For GaInAs2 (P-4m2), we look for the pressure that brings the volume per atom to 25.383 Å³, to within 0.100 Å³, using PBEsol calculations in VASP. For this, the options are 0, 1.5, 3, 4.5 and 6 GPa, with nothing outside that list.

We start at 3 GPa, which gives 24.269 Å³. So far the result is too low, and pressure lowers the volume per atom. That points to 0 GPa, and the run there gives 25.390 Å³. The run at 0 GPa gives 25.390 Å³ and meets the target. The search took two runs in total.